Among crystals that contain gallium, a crystal with the wanted band gap

This section searches 13 crystals that contain gallium for one whose band gap is 2.31 eV, within 0.10 eV. Each candidate is calculated in turn with PBEsol in VASP.

Values of the volume per atom for all candidates come from earlier calculations and are shown here.

```
candidate,volume per atom (Å³)
Ga3AlN4 (Pm),11.15
GaN (P6_3/mmc),11.19
GaAlN2 (P3m1),10.91
GaAlN2 (P1),10.90
ScGa7N8 (Cm),11.72
GaO (P-6m2),13.44
Ga15InAs16 (I-43m),22.99
AlGaInBAs4 (P1),21.59
GaAlAs2 (R3m),22.83
MgGaF5 (P2/m),11.85
Ga4SbP3 (P-43m),22.02
GaP (P3m1),20.12
GaAl3N4 (P-43m),10.69
```

Since earlier results for crystals that contain gallium show that those with a larger volume per atom mostly have a smaller band gap, the volume per atom of each candidate offered a guide to where its band gap would lie.

The search starts with GaAlN2 (P3m1), which gives a band gap of 2.72 eV. This is too high, so a crystal with a larger volume per atom is next: GaO, whose volume per atom is 13.44 Å³. It gives 1.26 eV. The last two results, joined by a straight line, point to a volume per atom of about 11.62 Å³. Running ScGa7N8 (11.72 Å³), the nearest remaining, gives 2.14 eV. A straight line through the last two results puts the target at a volume per atom of about 11.39 Å³. Of the candidates left, GaN comes nearest (11.19 Å³), and it gives 1.43 eV. The result for GaN moved away from the target, against the rule of thumb, so the volume per atom is not all that counts. The search continues. With the value too low, a candidate with a smaller volume per atom follows. Ga3AlN4, whose volume per atom is 11.15 Å³, gives 2.38 eV. This crystal is the one that was looked for, and the search ends after five runs.